Among 13 crystals that contain tungsten, one with an elastic constant C44 of 25.74 GPa is sought. The tolerance is 5.00 GPa. Candidates are calculated one after another with PET-MAD-S 1.6 in UPET 0.3.1. For each candidate, the volume per atom is already known from previous calculations. The table collects these values.

| candidate | structure | volume per atom (Å³) |
|---|---|---|
| Al2W4CN | P-3m1 | 12.814 |
| RuWC | R3m | 11.588 |
| Ru3WN4 | P-3m1 | 10.217 |
| K2ZrWSe6 | P4/mmm | 26.864 |
| Ta2NbW5 | I4/mmm | 16.648 |
| Ti2W3CN4 | P3m1 | 10.035 |
| WS3 | P6/mmm | 27.090 |
| HfWSi | P3m1 | 17.734 |
| Ti3Cu2W | P4/mmm | 14.849 |
| NbWMo2 | Heusler | 16.278 |
| BaCaW2O8 | I-4 | 14.903 |
| CaWSe4 | I4_1/a | 27.466 |
| Ti3W2MoSi3 | I4mm | 14.979 |

For crystals that contain tungsten, earlier results link volume per atom and elastic constant C44. A higher value of one mostly comes with a lower value of the other. The choice of candidates follows this.

1. The search starts with Ti2W3CN4. The result is 166.70 GPa.
2. The result is too high. So the search turns to a larger volume per atom. The choice is WS3, at 27.090 Å³. Its result is 18.08 GPa.
3. By a straight line through the last two points, the target lies near a volume per atom of 26.211 Å³. Of the candidates left, K2ZrWSe6 is closest, with 26.864 Å³. It yields 20.79 GPa.

The tolerance is met. The search ends after three runs.